The exercise asked at which biaxial strain in the (100) plane the in-plane stress of InAlSb2 (Pmn2_1) reached 0.971 GPa, within 0.100 GPa. Calculations with SevenNet-l3i5 in SevenNet were used to answer it. Only -1.5, -0.75, +0.75 and +1.5 % were open to calculation, so the answer had to be chosen from among these values.

Starting at -0.75 %, we found -0.484 GPa. At this stage the value was too low. It is known that more stretching needs more tensile stress. The search therefore continued with +0.75 %, and the result was 0.484 GPa. According to a straight line through the two latest points, the target lay near +1.50 %. A run at +1.5 %, as close to this as possible, gave 0.967 GPa. This was within the tolerance of the target, and the search ended after three runs.